Finding the biaxial strain in the (001) plane that gives Fe2NiPd (P4/mmm) a target volume per atom

The target is a volume per atom of 12.42 Å³ (within 0.02 Å³) for Fe2NiPd (P4/mmm). Calculations with EAM in LAMMPS locate the required biaxial strain in the (001) plane. We considered exclusively the values -1.5, 0, +1.5 and +3 %.

Initially, at -1.5 %, the value is 12.35 Å³.

Physical reasoning sets the next step: stretching a crystal usually gives it more volume. As the value is too low, the search continues at 0 % and obtains 12.46 Å³. Although the target of 12.42 Å³ falls between the results for -1.5 % and 0 %, neither neighbouring setting is within the tolerance. The nearest result, 12.46 Å³, comes from 0 %. Interpolating linearly gives an estimate of about -0.5 %.